The question addressed is at which strain along [0001] under uniaxial stress the volume per atom of TaAl10Cu (R-3) reaches 15.676 Å³, within 0.009 Å³. This is answered by PBEsol calculations in VASP 6.6.1. The choice of setting is confined to -2, -1, 0, +1 and +2 %, as runs cannot be performed anywhere else.

A first run was made at +1 %, giving 15.760 Å³. The result so far is too high. Given that stretching a crystal usually gives it more volume, the appropriate next setting is −1 %, and the value obtained with it is 15.672 Å³. The result lies within the tolerance of the target, and no further runs are made. In total, two runs were required. From interpolation between the runs, exactly 15.676 Å³ is estimated to occur at about −0.91 %.